At which strain along [0001] under uniaxial stress does the basal-plane product of resistivity and mean free path of MoP (WC type) reach 12.383 ×10⁻¹⁶ Ω m², within 0.010 ×10⁻¹⁶ Ω m²? Calculations with PBEsol in GPAW 26.7.0 answer this. Calculations are available only at -0.8, 0, +0.8 and +1.6 %.

At 0 %, the first result is 12.313 ×10⁻¹⁶ Ω m². The value is too low. With only one run, the direction is unknown, so +0.8 % is tried next and gives 12.386 ×10⁻¹⁶ Ω m². This meets the target within the tolerance, and no further runs are needed. Between the runs, interpolation gives 12.383 ×10⁻¹⁶ Ω m² at about +0.767 %.